This search covers 13 selenium vacancies. The aim is a defect formation energy of 1.3 eV, within 0.1 eV, calculated with PBE+D3(BJ) in VASP 6.6.1, one crystal after another. The maximum shifts of a host atom of the candidates come from earlier calculations and are listed below.

| candidate | crystal structure | defect | max. shift of a host atom (Å) |
|---|---|---|---|
| TiSnSe2S2 | P3m1 | Se vacancy (site 1 of 2), cell of 23 atoms | 0.244 |
| TaWMo2Se8 | Pmm2 | Se vacancy (next to 2 Mo and 1 Ta), cell of 23 atoms | 0.150 |
| NbMo3Se8 | Pmm2 | Se vacancy (site 3 of 4), cell of 23 atoms | 0.048 |
| Mo2TeSe2S | P3m1 | Se vacancy (site 1 of 2), +1.6% biaxial strain in the (0001) plane, cell of 23 atoms | 0.065 |
| MoSeS | P-6m2 | Se vacancy, cell of 23 atoms | 0.064 |
| ZrSnSe4 | P-3m1 | Se vacancy (site 1 of 4), cell of 35 atoms | 0.567 |
| InSe | P-6m2 | Se vacancy (site 1 of 2), cell of 31 atoms | 0.283 |
| Nb4TeSe7 | P3m1 | Se vacancy (site 2 of 7), cell of 35 atoms | 0.546 |
| WMo3Te5Se3 | Pm | Se vacancy (next to 2 Mo and 1 W), cell of 23 atoms | 0.120 |
| WMoSeS3 | P3m1 | Se vacancy (next to 3 W), cell of 35 atoms | 0.069 |
| Pt4Se5S3 | P3m1 | Se vacancy (site 2 of 5), cell of 35 atoms | 0.074 |
| ZnPbTeSe | R3m | Se vacancy, cell of 27 atoms | 1.504 |
| Pt3TeSe5 | P3m1 | Se vacancy (site 1 of 5), cell of 35 atoms | 0.128 |

Among selenium vacancies, a larger maximum shift of a host atom mostly goes with a lower defect formation energy, according to earlier results. The search uses this to pick candidates. First candidate: the Se vacancy in TiSnSe2S2. Its defect formation energy comes out at 2.8 eV. Too high. We pick the Se vacancy in ZrSnSe4 with a larger maximum shift of a host atom of 0.567 Å and obtain 1.3 eV. This crystal fits 1.3 eV, so the search closes after two runs.